This search goes through 13 crystals that contain sulfur looking for a longitudinal speed of sound of 5.26 km/s, within 0.08 km/s. We run Stillinger-Weber in LAMMPS 22 Jul 2025 on one candidate at a time.

We already have the volume per atom for all candidates from earlier work, as follows.

| candidate | structure | volume per atom (Å³) |
|---|---|---|
| Hg3TeSeS | P3m1 | 28.72 |
| CdHg2Te2S | Imm2 | 30.59 |
| Cd6Te3Se2S | P3m1 | 30.20 |
| Zn2Cd4Te3S3 | C2 | 27.40 |
| Hg3Te2S | P3m1 | 30.52 |
| Zn5Hg2TeS6 | R3m | 22.60 |
| Hg5Se2S3 | Cm | 26.28 |
| CdHg5Te2Se2S2 | C2 | 28.71 |
| Cd2HgTeSeS | C2 | 28.63 |
| Zn3CdSeS3 | Amm2 | 21.81 |
| Hg4TeSeS2 | Pm | 27.76 |
| Zn3HgTe2SeS | Cm | 26.03 |
| Zn2Cd2Te2SeS | Pm | 27.24 |

Previous calculations on crystals that contain sulfur show a pattern: where the volume per atom is larger, the longitudinal speed of sound is mostly lower. This steers our choice.

Our first calculation, for Hg5Se2S3, gives 3.37 km/s. Since we fell short, the next candidate is Zn3CdSeS3, whose volume per atom is smaller at 21.81 Å³. It comes out at 5.29 km/s. This is the one we were looking for, found after two runs.